The question for this entry: which of 11 crystals that contain indium has a bulk modulus of 116 GPa, within 3 GPa? We calculate the bulk modulus with PET-OMat-S in UPET, one candidate at a time.

Before starting, it helps to have the mean nearest-neighbour distance of each candidate at hand. These values come from earlier calculations:

| candidate | mean nearest-neighbour distance (Å) |
|---|---|
| CaAlIn (Imma) | 3.0875 |
| Ga2In3Sb4As (R3m) | 2.7040 |
| In2CuAgSe2S2 (P-4) | 2.4544 |
| ScIn3B3 (R3m) | 2.0406 |
| InTlSbN (P3m1) | 2.4298 |
| In6AsP5 (Pmm2) | 2.5875 |
| In6Sb5As (P-4m2) | 2.8313 |
| AlIn4SbAs4 (P1) | 2.6050 |
| AlGa4InAs6 (Cm) | 2.4987 |
| MgMn6InC2 (Fm-3m) | 2.1164 |
| YAl2InN4 (Pm) | 1.9724 |

Earlier results tell us that for crystals that contain indium, the bulk modulus is mostly lower when the mean nearest-neighbour distance is larger. That guides the choice here.

Our first calculation is for Ga2In3Sb4As: 40 GPa. The result is below the target. We move to a smaller mean nearest-neighbour distance and pick YAl2InN4 (1.9724 Å), which gives 138 GPa. The linear estimate says a mean nearest-neighbour distance of about 2.1366 Å. We pick MgMn6InC2, whose mean nearest-neighbour distance of 2.1164 Å is the closest available, and obtain 114 GPa. This is within the tolerance, so the search ends with this crystal after three runs.